Target surface energy within films that contain yttrium

This entry searches 15 films that contain yttrium for a surface energy of 1.55 J/m². A deviation of 0.06 J/m² is accepted. Each candidate is calculated in turn with PET-OMat-S in UPET. The mean nearest-neighbour distance of every candidate is known from earlier calculations. It is listed below.

\begin{tabular}{lrrr}
\hline
candidate & crystal structure & film & mean nearest-neighbour distance (Å) \\
\hline
YB2(11-20) & P6/mmm & 11.5 Å & 2.066 \\
LaY(11-20) & R3m & 7.4 Å & 3.484 \\
YScN2(110) & P4/mmm & 9.4 Å & 2.248 \\
YMnAl(100) & P4/nmm & 10.5 Å & 2.627 \\
YAlGe(010) & Cmcm & 20.6 Å & 2.823 \\
YVSi2(010) & Pmc2\_1 & 10.8 Å & 2.541 \\
Y3Si2I(11-20) & P-3m1 & 6.2 Å & 2.848 \\
YSc2In2N5(110) & I4mm & 9.4 Å & 2.247 \\
Y2GaInN4(11-20) & R-3m & 8.4 Å & 2.142 \\
GdYN2(110) & P4/mmm & 4.9 Å & 2.255 \\
Y2Pt2BiSb(11-20) & R3m & 7.1 Å & 2.799 \\
YCd2(11-20) & P6/mmm & 9.9 Å & 3.024 \\
YTaC2(11-20) & R-3m & 8.1 Å & 2.212 \\
YSc4N5(110) & C2/m & 9.1 Å & 2.102 \\
YAl2GaN4(010) & C2/m & 6.1 Å & 1.913 \\
\hline
\end{tabular}

Among films that contain yttrium, a larger mean nearest-neighbour distance mostly goes with a lower surface energy. This rule comes from earlier results. It is used to pick the next candidate.

For YAlGe(010), the first candidate, the surface energy is 1.16 J/m².

The value is too low. The search moves to a smaller mean nearest-neighbour distance. For YVSi2(010), with 2.541 Å, the result is 1.17 J/m².

The result falls short. Next comes YSc2In2N5(110), with a smaller mean nearest-neighbour distance of 2.247 Å. The calculation gives 0.80 J/m².

The result for YSc2In2N5(110) moved away from the target. This runs against the rule of thumb. So the mean nearest-neighbour distance is not all that counts. The search goes on. A result that is too low calls for a smaller mean nearest-neighbour distance. The candidate YAl2GaN4(010) has 1.913 Å. It yields 1.57 J/m².

With this result the search is complete after four runs. This crystal is the answer.